At which pressure does Y2Sc2AlN5 (R3m) reach a lattice parameter a of 3.1789 Å, within 0.0040 Å? This is answered with PBEsol calculations in CP2K. Only the settings 0, 5, 10, 15 and 20 GPa are available for calculation.

A first calculation at 0 GPa gives 3.2403 Å. The search has so far given a value that is too high. We used the fact that pressure usually shortens the lattice parameters to choose the next setting. That setting is 5 GPa. The result is 3.2132 Å. The last two runs, joined by a straight line, point to about 11.3 GPa. The closest available setting, 10 GPa, gives 3.1887 Å. The direction was right, but the step was short. At 15 GPa, further on, the result is 3.1662 Å. The search ends without a setting that meets the tolerance. The two neighbouring settings 10 GPa and 15 GPa bracket the target of 3.1789 Å. Their results both lie outside the tolerance. The closest result is 3.1887 Å, obtained with 10 GPa. Interpolating linearly between them gives about 12.2 GPa.

The table below summarizes the runs described above in their original sequence.

| pressure (GPa) | a (Å) |
|---|---|
| 0 | 3.2403 |
| 5 | 3.2132 |
| 10 | 3.1887 |
| 15 | 3.1662 |